## Determination of the biaxial strain in the (001) plane at which MgZnF4 (Cmmm) attains a target volume per atom

The aim was to find the biaxial strain in the (001) plane at which the volume per atom of MgZnF4 (Cmmm) reached 11.75 Å³ within 0.03 Å³. This was determined from PBE calculations in VASP 6.6.1. The grid of settings comprised -2, -1, 0, +1 and +2 % only.

The first run, at +2 %, gave 12.07 Å³.

The run so far had given a value that was too high. The next setting, +1 %, was taken on the side indicated because stretching a crystal usually gives it more volume. It yielded 11.92 Å³.

A linear estimate from the last two runs placed the target near -0.1 %, so the next run was made at 0 %, the closest available setting. It gave 11.77 Å³.

This lay close enough to the target of 11.75 Å³, and the search stopped after three runs.